## Control of the uniaxial stress of Ba2TiOF6 (Cc) by the strain along [010] under uniaxial stress

Calculations with PET-OMat-S in UPET 0.3.1 locate the strain along [010] under uniaxial stress at which the uniaxial stress of Ba2TiOF6 (Cc) comes to 1.537 GPa, accepting a deviation of 0.200 GPa. We compute this quantity only at -3, -1.5, +1.5 and +3 %.

At -1.5 %, the calculation yields -0.814 GPa. Because more stretching needs more tensile stress and the present value is too low, we choose +1.5 % as the next setting. It gives 0.809 GPa. Drawing a straight line through the two latest results places the target at about +2.8 %. At the nearest setting, +3 %, we find 1.534 GPa. This result lies within the tolerance, and the search ends.